# Search over share of Ge replaced by Sn for a chosen mean nearest-neighbour distance of Ge (diamond)

For Ge (diamond), the share of Ge replaced by Sn is sought at which the mean nearest-neighbour distance comes to 2.757 Å (within 0.020 Å). Calculations with PBE in the unnamed plane-wave code were used for this. Calculations can be carried out at 0, 37.5, 50, 75 and 100 % only.

At 37.5 %, a value of 2.597 Å is obtained.

Because the value lies below the target and the direction is unknown after one run, a run at 0 % followed. It gives 2.495 Å.

A linear estimate from the last two runs puts the target at about 96 %. The closest setting available, 100 %, was used and gives 2.882 Å.

From a straight line through the two most recent results, the target should be met near 68 %. The run was made at 75 %, the nearest possible setting, giving 2.760 Å.

The result is close enough to the target of 2.757 Å, and four runs were needed in total.